Matching the volume per atom of In2SiGeO7 (Cm) to a goal through the biaxial strain in the (001) plane

We want to find the biaxial strain in the (001) plane at which In2SiGeO7 (Cm) has a volume per atom of 13.145 Å³, give or take 0.030 Å³. To find it, we run PBE calculations in VASP 6.6.1. The available settings are limited to 0, +1.2, +2.4 and +3.6 %.

Our first try is at +3.6 %, which gives 13.345 Å³. Our current value is too high, and stretching a crystal usually gives it more volume. The search therefore moves to +2.4 %, which gives 13.209 Å³. The last step went the right way but not far enough, so we go on to 0 %. It gives 12.921 Å³. Between 0 % and +2.4 % the value passes the target. Trying +1.2 %, inside that range, we get 13.068 Å³. Between the neighbouring settings +1.2 % and +2.4 %, the results bracket the target of 13.145 Å³, but neither lies within the tolerance. So no available setting works here. The nearest is +2.4 %, giving 13.209 Å³, and a straight line between the two results suggests the target would be met at about +1.9 %.